Finding a crystal with a set minimum direct gap among crystals that contain carbon

Aim: among 14 crystals that contain carbon, find one with a minimum direct gap of 2.424 eV (tolerance 0.200 eV). Each candidate is calculated in turn with LDA, using GPAW. Structures were relaxed beforehand with PBEsol.

The mean atomic mass of each candidate is already known:

| candidate | structure | mean atomic mass (u) |
|---|---|---|
| CdCN2 | R-3m | 38.11 |
| Si2CO6 | C222 | 18.24 |
| Mg4CI4 | I4/mmm | 68.54 |
| SiC5N8 | I-4 | 14.30 |
| Rb4PdPtC4 | P-3m1 | 69.14 |
| CaMgC2O6 | R-3 | 18.44 |
| Si4SnC5 | P3m1 | 29.11 |
| KCSN | Pbcm | 24.29 |
| NaLiC2 | Imm2 | 13.49 |
| LiC | I4_1/acd | 9.48 |
| CaCdC2O6 | R-3 | 27.25 |
| ZrSnC2 | P-4m2 | 58.49 |
| CO2 | P6_222 | 14.67 |
| TiSi3C4 | P3m1 | 22.52 |

Past results for crystals that contain carbon: where the mean atomic mass is higher, the minimum direct gap is mostly smaller. Choosing candidates on that basis. The first crystal calculated is Rb4PdPtC4, giving 1.260 eV. The value is too low, so the next pick has a lower mean atomic mass. ZrSnC2, with 58.49 u, gives 0.482 eV. This went the wrong way. ZrSnC2 does not follow the rule, so there is more to it than the mean atomic mass. Search continues. Since the last result is too low, tried CdCN2 (a lower mean atomic mass, 38.11 u) and got 2.296 eV. This crystal meets the target of 2.424 eV. Search ended after three runs.